## Screening crystals that contain indium by effective hole mass

This part looks for a crystal among 15 crystals that contain indium whose effective hole mass is 2.9 mₑ, with a tolerance of 0.1 mₑ. Candidates are calculated one after the other with PBE, using SIESTA 5.4.2. Before these calculations, the crystal structures were relaxed with r2SCAN, which is another method. From previous calculations, the minimum direct gap is known for all of the candidates. These values are collected in the table.

```
candidate,structure,minimum direct gap (eV)
Sc4InN5,C2/m,1.336
InAg7O4,R-3m,0.789
Sc3AlIn3N7,Cm,1.360
InBr,Cmcm,1.369
InAlN2,P3m1,0.479
ScInO3,R-3c,2.054
Ba2TaInO6,P4/mmm,1.958
AlInB2N4,Pm,0.993
Ga2InBN4,P3m1,1.074
LuInO3,R-3c,1.501
ScIn2BN4,P3m1,0.778
AlInO3,R-3c,2.254
Al5InSb5As,Cm,0.685
LuInSi2O7,C2,3.558
Sc3InN4,P2_1/m,0.889
```

For crystals that contain indium, previous calculations suggest that a larger minimum direct gap usually goes together with a larger effective hole mass. The search made use of this trend.

1. ScIn2BN4 is calculated first, with a result of 0.4 mₑ.
2. This is too low, so the next candidate has a larger minimum direct gap: LuInSi2O7, with 3.558 eV. It gives 2.9 mₑ.

This result is close enough to the target of 2.9 mₑ, so the search ends with this crystal after two runs.